Calculations with r2SCANh, performed in VASP 6.6.1, are used to locate the biaxial strain in the (001) plane at which PbTiO3 (P4mm) has a band gap of 2.77 eV, within 0.01 eV. The geometries were not optimised in these calculations but taken from an earlier relaxation with PBEsol. Calculations are available only at the following settings: -3, -1.5, 0, +1.5 and +3 %.

Starting at +3 % gives a value of 2.73 eV. With the extreme setting of the first run giving too low a result, every remaining candidate lay on a single side of it. Of these, +1.5 % was tried next, and the calculation returned 2.74 eV.

A straight line through the previous two results meets the target at approximately −3.0 %. Running at the nearest available setting, −3 %, gives 2.87 eV. Drawing a straight line through the last two points places the target near +0.5 %. The run is made at 0 %, the nearest possible setting, and returns 2.77 eV. The value is acceptably close to 2.77 eV, and no further runs are required.

The table below lists every run described above, in the order in which the runs were carried out.

| strain (%) | band gap (eV) |
|---|---|
| 3 | 2.73 |
| 1.5 | 2.74 |
| −3 | 2.87 |
| 0 | 2.77 |